# Choosing among crystals that contain lanthanum by band gap

The task is to find, among 8 crystals that contain lanthanum, one with a band gap of 3.4 eV within 0.2 eV. Candidates are calculated one after another using RPBE in SIESTA 5.4.2. Each candidate is listed below together with its mean atomic mass, which is known in advance.

\begin{tabular}{lrr}
\hline
candidate & structure & mean atomic mass (u) \\
\hline
La3InN & Pm-3m & 109.11 \\
La2AsN & P4/mmm & 91.69 \\
LaAl2BiO6 & R32 & 49.78 \\
La3AlN & Pm-3m & 91.54 \\
La2InBiO6 & P-6m2 & 69.76 \\
LaClO & P4/nmm & 63.45 \\
LaSc3O6 & R3 & 36.98 \\
La2ZnAgSb4 & P-4m2 & 117.26 \\
\hline
\end{tabular}

To guide the choice, we rely on earlier results for crystals that contain lanthanum: where the mean atomic mass is higher, the band gap is mostly smaller.

The first candidate is La2ZnAgSb4, whose band gap comes out at 0.0 eV. Since the value is too low, we try LaClO, whose mean atomic mass is lower at 63.45 u. The result is 4.3 eV. The last two results, joined by a straight line, point to a mean atomic mass near 74.71 u. We therefore try La2InBiO6 (69.76 u), the nearest remaining candidate, and obtain 1.4 eV. After three runs, the search stops without a match. Judging by the results so far and the rule that guided the search, the crystal we want should have a mean atomic mass between 63.45 u and 69.76 u, but none of the untried candidates falls in that range. The closest result was that of LaClO, at 4.3 eV.